## Selection of films that contain manganese by net spin moment per atom

For 8 films that contain manganese, the net spin moment per atom is calculated successively with LDA in VASP 6.6.1 until one is found with a value of 1.937 μB, within 0.050 μB. Prior to these calculations, the structures were relaxed with PBE.

For each candidate the density of states near the Fermi level is known from prior calculations, as set out below.

```
candidate	crystal structure	film	DOS within 0.2 eV of the Fermi level (states/eV per atom)
Mn2Fe4Ni3(10-10)	–	10 Å, Mn at the surface	1.357
MnFe2CoNi2(001)	P2/m	6.1 Å	0.982
MnGaGe(100)	P4/nmm	9.9 Å	0.530
SrMnPbO4(001)	–	12 Å, Pb at the surface	0.172
CsMn2P2(101)	I4/mmm	7.4 Å	0.563
MnCrTe2(11-20)	R3m	8.9 Å	0.953
MnCoS2(11-20)	R-3m	5.3 Å	0.948
MnCuSb(100)	–	8 Å, Mn at the surface	0.882
```

Earlier results for films that contain manganese show that those with a higher density of states near the Fermi level mostly have a larger net spin moment per atom, and this tendency guides the choice of candidates. The first candidate is Mn2Fe4Ni3(10-10), and its net spin moment per atom comes out at 2.173 μB. Because this value is above the target, the next calculation concerns MnCrTe2(11-20), whose density of states near the Fermi level is lower, at 0.953 states/eV per atom. It returns 1.943 μB. MnCrTe2(11-20) meets the target with a value of 1.943 μB. The search required two runs.